Share of K replaced by Cs as a control on the Poisson's ratio of KBr (rock salt)

We search for the share of K replaced by Cs that brings the Poisson's ratio of KBr (rock salt) to 0.2776 within 0.0010, using PET-OMAD-S in UPET. Runs are available at 0, 25, 50, 75 and 100 % and at no other setting.

Our first run uses 50 % and returns 0.2810. This is too high, and one run does not show which way to go, so we try 100 % next. It gives 0.3018. Since the result moves away from the target, we turn to the other side and run at 25 %, which gives 0.2783. The value is close enough to the target, so the search concludes after three runs.